Tuning the strain normal to the plane of YCrO3 (Pnma) by biaxial strain in the (100) plane

For YCrO3 (Pnma), we look for the biaxial strain in the (100) plane that gives a strain normal to the plane of 1.85 % within 0.20 %. The strain normal to the plane is calculated with PBE, using VASP. The available settings are -2, -1, +1 and +2 %. Values between them cannot be run.

Run 1 is at +2 % and gives -1.75 %. The next run uses -1 % and gives 0.89 %. This choice follows from two facts: the value so far is too low, and a crystal that is stretched in a plane usually gets thinner across it. A linear estimate from the last two runs puts the target near -2.1 %. We use the closest available setting, -2 %. It gives 1.78 %. This is within the tolerance, so the search ends.

The table below lists all runs described above, in the order in which they were made.

| strain (%) | normal strain (%) |
|---|---|
| 2 | -1.75 |
| -1 | 0.89 |
| -2 | 1.78 |